Targeting a prescribed volume per atom of CsRbO2 (Pmmn) via the share of Cs replaced by Na

Calculations with PBE+D3 (SIESTA) are used to find the share of Cs replaced by Na that brings the volume per atom of CsRbO2 (Pmmn) to 17.84 Å³, within 0.30 Å³. Calculations are available only at the following settings: 0, 16.7, 66.7, 83.3 and 100 %.

The search starts at 83.3 %, giving 19.06 Å³.

Too high. To determine the trend, a second run is made at 66.7 %, yielding 20.64 Å³.

From a straight line through the last two runs, the target lies at about 96 %. The run at 100 %, the closest available setting, gives 17.70 Å³.

This meets the target of 17.84 Å³ within tolerance, and the search stops.